**Biaxial strain in the (001) plane as a means of setting the band gap of Si5GeN8 (I-4)**

Calculations with GLLB-SC in GPAW are used to locate the biaxial strain in the (001) plane at which the band gap of Si5GeN8 (I-4) reaches 5.629 eV to within 0.010 eV. All structures used here were relaxed beforehand with PBEsol. Runs are limited to 0, +1, +2 and +3 %, and no intermediate settings are available.

Starting at 0 %, we obtain 5.800 eV.

At the extreme setting used first, the value was too high. Settings on one side are therefore the only ones left, and +2 % was tried next. It gave 5.630 eV.

The result is within the tolerance of the target value, so no further runs are needed.